For B2O3 (R-3c), we look for the number of layers at which the band gap equals 6.3 eV within 0.1 eV. Each run uses r2SCAN+rVV10 in VASP 6.6.1. We can run the calculation only at 1, 2, 3 and 4 layers.

We begin at 4 layers and obtain 5.5 eV. An extreme setting starts the search, and its result falls short of the target. This leaves candidates on one side only. Among them, 2 layers comes next and gives 5.8 eV. The last change points the right way without reaching the target, so we push on to 1 layer. There we find 6.3 eV. This meets the target 6.3 eV within the tolerance and ends the search after three runs.